The target is a lattice parameter b of 3.952 Å for SiGe (Cm), with a tolerance of 0.002 Å. The setting varied is the pressure. Each run uses Tersoff in LAMMPS. Calculations are available only at 0, 1, 2 and 3 GPa.

At 3 GPa, the first run gives 3.923 Å. A result that is too low calls for a change of setting. The change is chosen because pressure usually shortens the lattice parameters. 1 GPa is taken next. It yields 3.952 Å. The tolerance is met. The search took two runs in total.